The question was at which strain along [110] under uniaxial stress the band gap of Ba2TiSnO6 (P4/mmm) would reach 1.83 eV, within 0.01 eV, and we answered it with PBE calculations in CP2K. The geometries came from an earlier relaxation with r2SCAN. Only the settings 0, +1.5, +3 and +4.5 % are admissible for the calculations.

Our first try was at 0 %, which came out at 1.86 eV. That first run, at the outermost setting, gave a value that was too high. Nothing lay past it, so we went the other way to +1.5 %, and the result was 1.83 eV. That fell inside the tolerance, and we were done after two runs.